The aim is to find the biaxial strain in the (001) plane at which the band gap of Bi2SeO5 (Aem2) reaches 2.814 eV, within 0.005 eV. Calculations with PBE+D3(BJ) in Quantum ESPRESSO answer this. Only the settings -0.8, 0, +0.8 and +1.6 % were available for the runs.

The starting point is +1.6 %. It gives 2.911 eV. Since the first setting lies at one end of the range, a result that is too high leaves only one side open. The search moves to 0 %. This run gives 2.854 eV.

Fitting a straight line to the last two runs points to about -1.12 %. We take -0.8 % as the nearest option. The result is 2.817 eV. The result is within the tolerance. No further runs are needed.